Adjusting strain along [100] under uniaxial stress to reach a target effective electron mass for WSnO5 (Pmn2_1)

Using VASP 6.6.1 with PBE, we determined which strain along [100] under uniaxial stress brings the effective electron mass of WSnO5 (Pmn2_1) to 0.699 mₑ, allowing a deviation of 0.007 mₑ. Runs are available at -3, -1.5, 0, +1.5 and +3 % and at no other settings.

At 0 %, the calculated value is 0.741 mₑ. This is too high, and since a single run does not indicate which direction to take, a second run was performed at +3 %. It gives 0.681 mₑ. From the last two runs, a linear estimate puts the target at approximately +2.1 %. At +1.5 %, the closest available setting, the value is 0.698 mₑ. With the target of 0.699 mₑ now matched within the tolerance, the search ends after three runs.